## Finding the share of Cu replaced by Au that gives Mn3Cu3Sn2 (Amm2) a target net spin moment per atom

For Mn3Cu3Sn2 (Amm2), I want the share of Cu replaced by Au that puts the net spin moment per atom at 1.20 μB, within 0.02 μB. The runs use PBE in GPAW. My calculations cover 0, 33.3, 66.7 and 100 % and nothing else.

Starting at 66.7 %, I get 1.24 μB.

This is above the target, and one run does not show which way to move. A second run at 33.3 % gives 1.14 μB.

The search ends without a match. The target, 1.20 μB, falls between the results for the neighbouring settings 33.3 % and 66.7 %, and neither result is within the tolerance. My best run is 66.7 %, with 1.24 μB. A linear estimate between the two gives about 53 %.